To find the pressure at which SrS (rock salt) has a density of 3.82 g/cm³ (within 0.02 g/cm³), I ran a series of r2SCAN calculations with VASP 6.6.1. Only 0, 1.5, 3 and 4.5 GPa are available as settings for the runs.

Starting at 4.5 GPa, the calculation yields 3.87 g/cm³. Because pressure raises the density, a result that is too high points toward 3 GPa. Running that setting gives 3.78 g/cm³. Since 3 GPa and 4.5 GPa are neighbours and their results fall on either side of 3.82 g/cm³, there is no setting left between them to try. Neither is within the tolerance, so the best we can report is 3 GPa with 3.78 g/cm³, along with a linear estimate of about 3.7 GPa for where the target would be reached.